We want to know at which pressure the Fermi velocity of SiSn (I-4m2) comes to 13.219 ×10⁵ m/s, allowing a deviation of 0.020 ×10⁵ m/s. Calculations with r2SCAN in VASP give the answer. Calculations are available at 0, 2, 4 and 6 GPa and at no other settings.

At 0 GPa, the first run gives a value of 12.764 ×10⁵ m/s. The first run was made at an extreme setting, and the result was below the target. This leaves settings on one side only. We therefore try 2 GPa next and obtain 12.935 ×10⁵ m/s. If we draw a straight line through the last two results, it meets the target at roughly 5.3 GPa. We use the closest setting, 6 GPa, and obtain 13.210 ×10⁵ m/s. That meets the target: at 6 GPa, the value is 13.210 ×10⁵ m/s.